Target: a formation energy of -2.99 eV/atom, within 0.10 eV/atom, among 15 crystals of space group I4_1/amd. Each candidate is calculated in turn with PBEsol in GPAW.

From earlier calculations, the candidates have the following mean nearest-neighbour distances.

| candidate | mean nearest-neighbour distance (Å) |
|---|---|
| HfTiSe4 | 2.39 |
| ZrO2 | 2.06 |
| Si2Sn | 2.46 |
| InAgSe2 | 2.77 |
| IrO2 | 1.97 |
| HfTiO4 | 1.85 |
| LuVO4 | 1.80 |
| TaBO4 | 1.57 |
| HfTiS4 | 2.27 |
| VW | 2.66 |
| ZrTaC2 | 2.25 |
| InCuSe2 | 2.60 |
| Hf2VRh | 2.75 |
| TiNb | 2.80 |
| BaAg2O2 | 2.16 |

For crystals of space group I4_1/amd, earlier results show mean nearest-neighbour distances and formation energies rising together in most cases, and the choice of candidates follows this. First, IrO2 is calculated: -0.59 eV/atom. The result is too high. Next is LuVO4, whose mean nearest-neighbour distance is smaller (1.80 Å), giving -2.99 eV/atom. This crystal satisfies the target within tolerance and is the one sought.